The aim was to find which of 12 crystals of space group R-3m has a Debye temperature of 360.9 K to within 20.0 K. Candidates were calculated one after another with UPET at the PET-OMat-S level. The following table lists the candidates together with their mean nearest-neighbour distance, taken from earlier calculations.

```
candidate  mean nearest-neighbour distance (Å)
Ir4SiGe                                   2.45
AgPt                                      2.82
Ti3Co4Cu                                  2.47
MnW3                                      2.70
Co3Pb2                                    2.58
ScNbC2                                    2.26
Zr5Al2C3                                  2.44
Ge5Te3Se2                                 2.92
CoNi2Cu2                                  2.48
Y2Sc5N7                                   2.31
NiRu3Si8                                  2.42
La2Al3Ru                                  2.96
```

The choice of the next candidate was based on earlier results for crystals of space group R-3m, according to which a larger mean nearest-neighbour distance is mostly accompanied by a lower Debye temperature.

1. The calculation for Ge5Te3Se2, chosen as the first candidate, yielded 253.0 K.
2. The result lay below the target. Accordingly, a candidate with a smaller mean nearest-neighbour distance was selected, namely MnW3 (2.70 Å), which gave 358.5 K.

This crystal is therefore the one that was sought, and the search was ended.